**Locating the biaxial strain in the (0001) plane that yields a desired mean nearest-neighbour distance for InN (wurtzite)**

Using Quantum ESPRESSO with PBEsol, we search for the biaxial strain in the (0001) plane that brings the mean nearest-neighbour distance of InN (wurtzite) to 2.168 Å within 0.002 Å. The accessible settings are restricted to -1.5, 0, +1.5 and +3 %.

At 0 %, the initial calculation yields 2.152 Å.
+3 % is chosen next because the value is too low and stretching a crystal usually moves its atoms apart. This run gives 2.175 Å.
Drawing a straight line through the last two results points to about +2.1 %. The run at +1.5 %, closest to this, gives 2.168 Å.
The result is close enough to the target of 2.168 Å, so no further runs are needed.